For TaNbCo6 (P-6m2), we seek the strain along [0001] under uniaxial stress that yields a density of 11.17 g/cm³ to within 0.01 g/cm³, by means of PBEsol calculations in VASP 6.6.1. The search is restricted to the discrete settings -2.4, -1.2, 0, +1.2 and +2.4 %.

A first run is performed at −1.2 % and gives 11.38 g/cm³. The result to date is too high. It is established that stretching a crystal usually lowers its density, so the search continues with +1.2 %, for which a value of 11.24 g/cm³ is obtained. A straight line through the last two runs reaches the target at approximately +2.4 %. The nearest available setting, +2.4 %, gives 11.17 g/cm³. Agreement with 11.17 g/cm³ is thus achieved within the tolerance, concluding the search after three runs.

All calculations are summarised in the following table, in chronological order.

```
strain (%),density (g/cm³)
-1.2,11.38
1.2,11.24
2.4,11.17
```